### Search over biaxial strain in the (110) plane for a chosen band gap in Li2O (antifluorite)

Runs with r2SCANh in the unnamed plane-wave code are used to find the biaxial strain in the (110) plane at which Li2O (antifluorite) has a band gap of 6.48 eV, to within 0.01 eV. All crystal structures were relaxed beforehand with r2SCAN. Calculations are available only at the following settings: 0, +0.8, +1.6 and +2.4 %.

The search begins at +2.4 %, which gives 6.43 eV. The first run was made at a setting at one end of the range, and its value was too low, so only settings on one side remain. The next run therefore uses +1.6 %, which gives 6.48 eV. That is close enough to 6.48 eV, and no further runs are made. In total two runs were needed.